The question was at which strain along [001] under uniaxial stress the band gap of TiSi3O8 (P-4m2) would come to 4.145 eV, with a tolerance of 0.007 eV. Calculations with PBEsol+D3(BJ)-ATM in the unnamed plane-wave code were used to answer it. Structural relaxation had been carried out earlier with r2SCAN, and the relaxed structures were used as given. The available settings were -1, 0, +1 and +2 %, and no runs were made at other values.

We started at 0 %, which gave 4.241 eV. Because the value was too high and one run could not tell the direction, the next run was placed at −1 %. It gave 4.283 eV. A linear estimate from the last two runs put the target at about +2.3 %, so we ran at +2 %, the closest setting available. It gave 4.140 eV. This met the requirement, and no further runs were made.

For reference, the runs described above are given below in the order in which they were performed.

| strain (%) | band gap (eV) |
|---|---|
| 0 | 4.241 |
| −1 | 4.283 |
| 2 | 4.140 |